The question considered here is which of 11 crystals that contain magnesium has a minimum direct gap of 1.052 eV, within 0.100 eV. The minimum direct gap is calculated for one candidate at a time with r2SCAN in GPAW.

The table below gives, for each candidate, the formation energy obtained in earlier calculations.

```
candidate           formation energy (eV/atom)
MgCdTe2 (P3m1)                          -0.809
MgZn3O4 (Cm)                            -1.940
Ca2Mg4Bi3Sb (P3m1)                      -0.750
MgTiO3 (Pnma)                           -3.144
Mg3Al2S6 (R3)                           -1.477
MgSiO3 (R-3c)                           -2.719
MgCuP (P4/nmm)                          -0.493
MgS (P6_3mc)                            -1.672
Mg2Hg2Te3Se (Fmm2)                      -0.685
MgSe (wurtzite)                         -1.475
MgSnTeSe (Ima2)                         -0.634
```

Among crystals that contain magnesium, a higher formation energy has generally gone together with a smaller minimum direct gap in earlier results, and the search makes use of this. Starting with MgTiO3, one obtains a minimum direct gap of 2.881 eV. Since the value is too high, MgZn3O4 is calculated next, its formation energy (-1.940 eV/atom) being higher. The result is 1.819 eV. A straight line through the preceding two results points to a formation energy of about -1.070 eV/atom. The candidate nearest this value is MgCdTe2 (-0.809 eV/atom), for which 1.853 eV is obtained. The outcome for MgCdTe2 departs from what the formation energy would suggest, moving away from the target. With this in mind, the search is continued. Being too high, this result points to a crystal with a higher formation energy. The choice falls on MgSnTeSe (-0.634 eV/atom), which yields 0.519 eV. According to a linear estimate, a formation energy of approximately -0.704 eV/atom should meet the target. The nearest of the remaining crystals is Mg2Hg2Te3Se, whose formation energy is -0.685 eV/atom, and the calculation gives 1.032 eV. The search thus ends with this crystal, whose value matches the target of 1.052 eV within the tolerance.